Task: find the biaxial strain in the (010) plane that gave TiSi3O8 (C2/m) a band gap of 1.814 eV, to within 0.007 eV. The calculations were done with PBE in Quantum ESPRESSO 7.5. The available settings were 0, +0.75, +1.5 and +2.25 %, and no calculations were made between or beyond them.

At 0 %, the first calculation gave 1.765 eV. With the first run at the end of the available range and its result too low, every remaining candidate lay on one side. We took +1.5 % next and obtained 1.865 eV. A straight line through the last two runs reached the target at about +0.74 %. The nearest available setting was +0.75 %, which gave 1.813 eV. This fell within the tolerance, so the search was complete after three runs.